Which pressure gives Ti5Te4 (I4/m) a lattice parameter c of 3.6913 Å, to within 0.0070 Å? Calculations with PET-OMat-S in UPET are used to find out. Consider only 0, 2, 4 and 8 GPa, since runs at any other setting are not possible here.

The first run, at 0 GPa, gives 3.7269 Å. With the value too high, the next setting is chosen on the side indicated by the fact that pressure usually shortens the lattice parameters. This is 4 GPa, and the result is 3.6518 Å. Drawing a straight line through the last two results puts the target near 1.9 GPa. The closest setting available is 2 GPa. It gives 3.6870 Å. This lies within the tolerance, and the search ends.